Matching a required elastic constant C44 within crystals with the antifluorite structure

To find an elastic constant C44 of 14.2 GPa within 1.0 GPa among 9 crystals with the antifluorite structure, the candidates are calculated one by one with r2SCAN in VASP 6.6.1. Earlier calculations give the volume per atom of each candidate, listed in the following table.

```
candidate	volume per atom (Å³)
Rh2Sb	17.952
Sr2Si	37.023
Cu2Ge	14.831
Mg2Pd	20.464
Al2Cu	15.692
Rh2As	15.395
Rh2Bi	19.525
Rh2P	13.970
Al2Ru	16.430
```

Among crystals with the antifluorite structure, a larger volume per atom mostly goes with a smaller value of elastic constant C44, according to earlier results. The search makes use of this.

The search starts with Mg2Pd, whose elastic constant C44 comes out as 16.9 GPa. Because the result is too high, Sr2Si is calculated next. Its volume per atom of 37.023 Å³ is larger, and it yields 14.9 GPa. This crystal fulfils the condition, which concludes the search.